**Search over biaxial strain in the (001) plane for the target density of Ga2PN (P4/mmm)**

For Ga2PN (P4/mmm), the biaxial strain in the (001) plane is varied until the density equals 5.72 g/cm³ within 0.02 g/cm³. Each run is a PET-OMAD-S calculation in UPET. The accessible settings are limited to -2.4, -1.2, 0, +1.2 and +2.4 %.

Starting at 0 %, the calculation gives 5.78 g/cm³.

Stretching a crystal usually lowers its density. With the value too high, this points to +2.4 % as the next setting. Result: 5.58 g/cm³.

From a straight line through the two latest results, the target falls at roughly +0.7 %. The closest available setting is +1.2 %. It yields 5.68 g/cm³.

The results for the adjacent settings 0 % and +1.2 % enclose 5.72 g/cm³, yet each lies outside the tolerance. The closest result belongs to +1.2 % and amounts to 5.68 g/cm³. Joining the two results by a straight line gives an estimate of about +0.7 % for the target.